### Searching crystals that contain titanium for a chosen mean nearest-neighbour distance

Which of 11 crystals that contain titanium has a mean nearest-neighbour distance of 2.01 Å, within 0.03 Å? We calculate the mean nearest-neighbour distance with PBEsol in VASP 6.6.1, one candidate at a time.

Below we list the mean atomic mass of the candidates, known beforehand.

| candidate | mean atomic mass (u) |
|---|---|
| Ti3WPb3O12 (R3) | 60.05 |
| HfTiCrN3 (Imm2) | 53.40 |
| TiMoSeS (P3m1) | 63.71 |
| Ti3Ni3Si2B (P-62m) | 42.96 |
| ZrTiS4 (Cmmm) | 44.56 |
| LiTi2O4 (spinel) | 23.81 |
| Ti4Co5Ni (P4/mmm) | 54.48 |
| Ti2FeTe3Se (Cm) | 87.62 |
| TiW2 (cubic Laves) | 138.52 |
| KTiPBr2 (P-6m2) | 55.55 |
| Zr2HfTiS8 (R3m) | 55.44 |

Earlier results on crystals that contain titanium point to a trend: where the mean atomic mass is higher, the mean nearest-neighbour distance is mostly larger. This trend guides the choice.

Our first choice, TiW2, yields 2.77 Å.

The value is too high. Next comes Zr2HfTiS8, whose mean atomic mass of 55.44 u is lower, and it gives 2.50 Å.

That is too high, so we turn to a crystal with a lower mean atomic mass: Ti3Ni3Si2B, with 42.96 u. It gives 2.37 Å.

Too high. A lower mean atomic mass should help, so we try LiTi2O4 (23.81 u) and get 1.99 Å.

This is the crystal we are looking for, so the search stops here.